Worked exercise: finding the biaxial strain in the (010) plane that gives Ca3In2As4 (Pnnm) a chosen volume per atom

The volume per atom of Ca3In2As4 (Pnnm) depends on the biaxial strain in the (010) plane. We look for the biaxial strain in the (010) plane at which it equals 26.14 Å³, within 0.10 Å³. All runs use PBEsol in VASP. The calculations are limited to the settings -3, -1.5, 0, +1.5 and +3 %.

We begin at 0 %. The result is 25.12 Å³. The value so far is too low. We know that stretching a crystal usually gives it more volume. This tells us which side to search. The next setting is +1.5 %, and it gives 25.64 Å³. From the last two points, a straight line predicts the target at roughly +2.9 %. We choose +3 %, which is closest. The result is 26.15 Å³. This lies within the tolerance, so we are done.